### Finding the thickness of a film with (11-20) faces that gives Cd4Te2SeS (R3m) a chosen electron affinity

My aim was to find the thickness of a film with (11-20) faces for which the electron affinity of Cd4Te2SeS (R3m) comes to 3.317 eV with an accuracy of 0.030 eV. I did this with HSE06 in VASP. The crystal structures used here had already been relaxed with r2SCAN. The settings available to me were 4.4, 6.6, 8.8 and 11 Å, and no others.

The first calculation was at 11 Å, and the result was 3.937 eV. I began with the extreme setting, but the value it gave was too high. All remaining settings lay on one side of it. With 8.8 Å I obtained 3.847 eV. Since the change was in the right direction but too small, I continued to 6.6 Å and got 3.692 eV. To go further in the same direction, I ran 4.4 Å next and obtained 3.319 eV. That is close enough to the target of 3.317 eV, and the search ended after four runs.